## Selecting from crystals of space group Cm by band gap

The question is which of 12 crystals of space group Cm has a band gap of 2.16 eV to within 0.10 eV. The band gap is obtained candidate by candidate from HSE06 calculations in VASP. The calculations use crystal structures that had already been relaxed with another method, PBEsol. The table below gives the mean atomic mass of each candidate, which is already known.

```
candidate      mean atomic mass (u)
NaLi2Sc3N3Cl3                 26.68
GaInN2                        53.14
MnZnS2                        46.11
Ge2BiSb3Te8                  124.31
LaTi2BiO6                     53.96
Au2GeSe3                     117.25
Al6As5P                       47.29
Ga3InSb2P2                    78.68
ZrTiN2O                       36.62
AlGa2P3                       43.23
In2AsP                        83.88
Al4GaInN6                     31.38
```

To decide which candidate to try, we rely on earlier results for crystals of space group Cm, in which those with a higher mean atomic mass mostly have a smaller band gap.

ZrTiN2O is calculated first, and its band gap is 2.35 eV. That is too high, so the next candidate should have a higher mean atomic mass: AlGa2P3, with 43.23 u, which gives 2.30 eV. The linear estimate from the last two results is a mean atomic mass of roughly 61.74 u. Among those left, LaTi2BiO6, at 53.96 u, is nearest, and its calculation gives 0.00 eV. Taking the last two results as points on a straight line places the target at a mean atomic mass near 43.88 u. With 46.11 u, MnZnS2 is the nearest remaining candidate. It gives 3.21 eV. Drawing a straight line through the last two results, we expect the target near a mean atomic mass of 48.68 u. The closest remaining candidate is Al6As5P (47.29 u), which yields 2.12 eV. The search is thus finished after five runs, since this crystal is the one we set out to find.